Finding the biaxial strain in the (001) plane at which NiSi (Pnma) reaches a target volume per atom

This section asks which biaxial strain in the (001) plane gives NiSi (Pnma) a volume per atom of 11.93 Å³, within 0.02 Å³, and answers it with PBEsol calculations in VASP. Calculations can be done at -1.2, 0, +1.2 and +2.4 % and at no other setting.

Starting at 0 %, the result is 11.81 Å³.
It is known that stretching a crystal usually gives it more volume. With the current value too low, the search continues at +2.4 %, which yields 12.06 Å³.
A straight line through the last two runs reaches the target at about +1.2 %. The nearest setting available is +1.2 %, which gives 11.94 Å³.
This is within the tolerance, and the search ends.